I looked for a crystal among 9 crystals that contain oxygen whose elastic constant C12 is 128.5 GPa to within 3.0 GPa, computing one at a time with LDA in VASP.

Previous calculations provide the volume per atom for each candidate, listed below.

```
candidate         structure  volume per atom (Å³)
NaTaO3     cubic perovskite                12.092
SrCaO2                 R-3m                14.719
AlGaAu2O4              R-3m                11.228
LiTaO3     cubic perovskite                11.963
RuO2                   Pa-3                 9.130
Ba3SnO                Pm-3m                30.305
BaVO3      cubic perovskite                11.553
KTaO3      cubic perovskite                12.440
TiGeO3     cubic perovskite                11.066
```

Going by past results for crystals that contain oxygen, those with a larger volume per atom mostly show a lower elastic constant C12, and the candidate is chosen accordingly.

First up: LiTaO3, giving 75.9 GPa.

Too low. A smaller volume per atom should help, so the next candidate is RuO2, with a volume per atom of 9.130 Å³. It gives 239.2 GPa.

A linear estimate from the last two points gives a volume per atom of about 11.050 Å³. TiGeO3 (11.066 Å³) is nearest and gives 129.7 GPa.

So this one matches 128.5 GPa, and the search ends here.